Using PBEsol in Quantum ESPRESSO, we look for the pressure that brings the band gap of GaInO3 (R-3) to 1.831 eV, with a tolerance of 0.030 eV. The available settings are limited to 0, 4, 8 and 16 GPa.

The first run, at 0 GPa, gives 1.685 eV.

The value from the first run, made at one end of the range of settings, is too low. The remaining candidates all lie on one side of it. Taking 4 GPa next, we get 1.843 eV.

This is close enough to the target, and no further runs are needed.